### Finding the biaxial strain in the (100) plane at which BiSbTe2Se (C2/m) reaches a given in-plane stress

At which biaxial strain in the (100) plane does the in-plane stress of BiSbTe2Se (C2/m) come to -2.32 GPa, to within 0.20 GPa? We answer this question with PBE+D3(BJ) calculations in VASP 6.6.1. Only the settings -3, -1.5, +1.5 and +3 % may be used for runs. Intermediate values are not accessible.

A first calculation at +3 % gives a value of 1.97 GPa. We know from physics that more stretching needs more tensile stress. With the present value too high, the appropriate next setting is +1.5 %, and the calculation there gives 1.04 GPa. A linear estimate from the last two results places the target near -3.9 %. We therefore run at -3 %, the nearest setting available, and obtain -2.42 GPa. This agrees with the target within the tolerance, and the search concludes.